Which biaxial strain in the (001) plane gives In6AsP5 (Pm) a mean nearest-neighbour distance of 2.5924 Å, within 0.0004 Å? Runs with GFN1-xTB in tblite 0.8.0 are carried out until this is settled. Each run must use one of the following settings: 0, +1, +2 and +3 %.

The first run, at 0 %, gives 2.5855 Å.

The value obtained so far is too low. Since stretching a crystal usually moves its atoms apart, the next run uses +1 %, which gives 2.5897 Å.

According to a straight line through the last two points, the target lies at roughly +1.6 %. At +2 %, the nearest available setting, the value is 2.5923 Å.

This result lies within the tolerance of the target, and the search ends here.